Which share of Al replaced by In gives AlP (zinc blende) the wanted transverse speed of sound

The question is at which share of Al replaced by In the transverse speed of sound of AlP (zinc blende) reaches 2.67 km/s, within 0.09 km/s. I answered it with WC calculations in SIESTA 5.4.2. Settings other than 0, 25, 50, 75 and 100 % cannot be run.

Run one, at 25 %: 3.69 km/s. Since the result is too high and a single run shows no direction, I ran 50 % next. It gives 3.21 km/s. A linear estimate through the last two runs gives about 78 %. 75 % is the nearest setting there, with 2.87 km/s. Drawing a straight line through the last two results puts the target near 90 %. I ran the nearest setting, 100 %, and got 2.61 km/s. That is close enough to 2.67 km/s, so no further runs are needed.